**Which of the crystals that contain selenium has the wanted volume per atom**

Which of 9 crystals that contain selenium has a volume per atom of 30.23 Å³, within 0.30 Å³? The volume per atom is calculated for one candidate at a time. The calculations use PBE in the unnamed plane-wave code.

The table lists the mean atomic mass of each candidate. These values are already known.

```
candidate   structure  mean atomic mass (u)
Ge2Se3           R-3m                  76.4
HgSe3          P4/mmm                 109.4
V2MoSe6         P-3m1                  74.6
Cu2ZnSnSe4        I-4                  78.4
MgTlSe         P4/mmm                 102.6
InSe2          rutile                  90.9
PbSe              R3m                 143.1
ZnBe2Se3        I-4m2                  53.4
SnSe2           P-3m1                  92.2
```

Among crystals that contain selenium, a higher mean atomic mass mostly goes with a larger volume per atom. Earlier results show this. We use it to pick the next candidate.

1. The search begins with InSe2. The volume per atom is 28.88 Å³.
2. The value is too low. The next crystal, MgTlSe, has a higher mean atomic mass: 102.6 u. It gives 29.40 Å³.
3. That is too low. So the next crystal should have a higher mean atomic mass. The choice is HgSe3, with a mean atomic mass of 109.4 u. It gives 21.75 Å³.
4. HgSe3 shows the limits of the guide. Its result is further from the target. The mean atomic mass does not explain everything. The search goes on. To raise the value, PbSe (mean atomic mass 143.1 u, so higher) is tried: 29.95 Å³.

The value lies within the tolerance. The crystal we wanted has been found.